Among 12 crystals that contain aluminium, one is sought whose transverse speed of sound lies within 0.1 km/s of 2.1 km/s. Candidates are calculated one after the other, using PET-OMat-S in UPET 0.3.1. Earlier calculations give the volume per atom of each candidate. They are listed below.

```json
[
  {"candidate": "AlWMo", "structure": "I4mm", "volume per atom (Å³)": 15.7},
  {"candidate": "Al5Cu3Ag2", "structure": "C2/m", "volume per atom (Å³)": 15.5},
  {"candidate": "Ti5Al10Mo", "structure": "P4mm", "volume per atom (Å³)": 15.8},
  {"candidate": "Al2InSbP2", "structure": "I-4m2", "volume per atom (Å³)": 25.6},
  {"candidate": "Al4Co3Ni", "structure": "R3", "volume per atom (Å³)": 12.2},
  {"candidate": "Al2Ga2SbAsP2", "structure": "C2", "volume per atom (Å³)": 23.6},
  {"candidate": "Al7Pt", "structure": "Fm-3m", "volume per atom (Å³)": 15.6},
  {"candidate": "AlGa3Au2P6", "structure": "Cm", "volume per atom (Å³)": 20.9},
  {"candidate": "GaAlN2", "structure": "P3m1", "volume per atom (Å³)": 11.2},
  {"candidate": "Al9CdCoMo", "structure": "P-6m2", "volume per atom (Å³)": 16.7},
  {"candidate": "Al3Rh5", "structure": "Cmmm", "volume per atom (Å³)": 13.8},
  {"candidate": "YScAlN3", "structure": "P3m1", "volume per atom (Å³)": 11.5}
]
```

Earlier data on crystals that contain aluminium link the volume per atom to the transverse speed of sound. A larger volume per atom there mostly means a lower transverse speed of sound. This directs the search.

The first run is for Al3Rh5. Its transverse speed of sound is 3.0 km/s.

Too high. Al9CdCoMo is chosen next for its larger volume per atom of 16.7 Å³. The result is 2.1 km/s.

This crystal is the one sought. The search ends.